For NbAlO4 (P2_12_12), the task is to tune the biaxial strain in the (100) plane until the density is 5.054 g/cm³ to within 0.005 g/cm³. The calculations were done with PBEsol in Quantum ESPRESSO 7.5. For reference, the setup only allows runs at -1, -0.5, 0, +0.5 and +1 %.

At -0.5 %, the first calculation comes out at 5.030 g/cm³.

As the value is too low and stretching a crystal usually lowers its density, the search shifts to -1 %. That run gave 5.054 g/cm³. This one is inside the tolerance, which ends the search.